The aim was to find the biaxial strain in the (11-20) plane that brings the density of SiO2 (P6_222) to 2.43 g/cm³, within a tolerance of 0.01 g/cm³, on the basis of Vashishta calculations carried out in LAMMPS. Runs can be carried out only at -2, -1, 0, +1 and +2 %, with no intermediate settings.

Starting at +1 %, we obtain 2.46 g/cm³. So far the value is too high. It is known that stretching a crystal usually lowers its density, and the search therefore continues with +2 %, for which we obtain 2.43 g/cm³. The value is within the tolerance, which ends the search.